This part of the data set asks at which thickness of a film with (10-10) faces the minimum direct gap of GaSb (wurtzite) reaches 0.68 eV, within 0.02 eV. The answer comes from calculations with WC in GPAW 26.7.0. Before these calculations, all structures were relaxed with a different method, r2SCAN. Within this data set, results can only be looked up at 3.7, 7.5, 11.2 and 14.9 Å.

At 14.9 Å, the first calculation gives 0.50 eV. The first run used a setting at one end of the available range, and its value came out too low. Only settings on one side of it remain, so the next run uses 7.5 Å. It gives 0.69 eV. Since this falls within the tolerance, the search is complete.